### Setting the pressure to get the target band gap for FeC5O5 (C2/c)

To see where the band gap of FeC5O5 (C2/c) comes to 4.39 eV within 0.01 eV, I varied the pressure and calculated each case with TASK in VASP. The atomic positions and cells were taken from a prior HSE06+D3 relaxation. Runs are possible only at 0, 1, 2 and 3 GPa.

The first calculation was at 0 GPa. It came out at 4.46 eV. The value from my first run was too high, and that run had used the last setting available in that direction. That left one side only, so I tried 2 GPa and got 4.35 eV. From a linear estimate based on the last two results, the target should lie near 1.3 GPa. I ran the closest available setting, 1 GPa, and got 4.39 eV. That falls within the tolerance, so I did not need further runs. It took three runs in all.